**CaCuP (P6_3/mmc): setting volume per atom by strain along [0001] under uniaxial stress**

Goal: find the strain along [0001] under uniaxial stress at which the volume per atom of CaCuP (P6_3/mmc) reaches 17.660 Å³, within 0.040 Å³. Calculations with PBEsol in the unnamed plane-wave code. The grid of settings is fixed at -3, -1.5, 0, +1.5 and +3 %, so every run has to use one of these.

First run at 0 % gives 17.840 Å³. As stretching a crystal usually gives it more volume, a value that is too high calls for a step toward −3 %. That run gives 17.479 Å³.

The last two runs put the target at about −1.5 % on a straight line. The closest setting, −1.5 %, gives 17.657 Å³. Close enough to the target of 17.660 Å³. Search finished.